Searching films with (11-20) faces for a wanted maximum atomic spin moment

Using GPAW with PBEsol, candidates from 15 films with (11-20) faces are calculated one by one until the maximum atomic spin moment matches 1.79 μB within 0.09 μB.

Before starting, look at the mean nearest-neighbour distance of the candidates, which earlier calculations provide:

| candidate | crystal structure | film | mean nearest-neighbour distance (Å) |
|---|---|---|---|
| CoCu2(11-20) | CdI2 type | 6.2 Å | 2.3983 |
| Mn2BiAs(11-20) | P-6m2 | 3.8 Å | 2.4682 |
| FeNi(11-20) | WC type | 4.9 Å | 2.3983 |
| CoRh(11-20) | R-3m | 6.5 Å | 2.4676 |
| CrCuSe2(11-20) | R3m | 7.4 Å | 2.3678 |
| KCrS2(11-20) | R-3m | 5.4 Å | 2.4691 |
| SrMn2As2(11-20) | P-3m1 | 7.9 Å | 2.4988 |
| Ti2CoO3(11-20) | – | 8 Å, Co at the surface | 2.0479 |
| Al2Co(11-20) | P-3m1 | 4.1 Å | 2.3772 |
| Co3Ge2(11-20) | P-6m2 | 7.7 Å | 2.3312 |
| TiV2N3(11-20) | – | 8 Å, Ti at the surface | 2.0024 |
| NaCrSe2(11-20) | R-3m | 3.7 Å | 2.5192 |
| V2PSe(11-20) | – | 7 Å, P at the surface | 2.3636 |
| MnHgTeSe(11-20) | P3m1 | 6.6 Å | 2.5393 |
| TiCrSe2(11-20) | P-3m1 | 5.4 Å | 2.4793 |

In earlier results for films with (11-20) faces, crystals with a larger mean nearest-neighbour distance mostly show a larger maximum atomic spin moment. That is the rule used here to select candidates.

1. First, Ti2CoO3(11-20) is calculated, giving 1.41 μB.
2. Since the result is too low, we pick a crystal with a larger mean nearest-neighbour distance, namely V2PSe(11-20) (2.3636 Å), and get 1.38 μB.
3. The result for V2PSe(11-20) moved away from the target, against the rule of thumb, so mean nearest-neighbour distance is not all that counts. The search goes on. With the value below the target, CoCu2(11-20) is chosen for its larger mean nearest-neighbour distance of 2.3983 Å. It yields 1.77 μB.

The search among the candidates therefore ends with this crystal, whose result lies within the tolerance.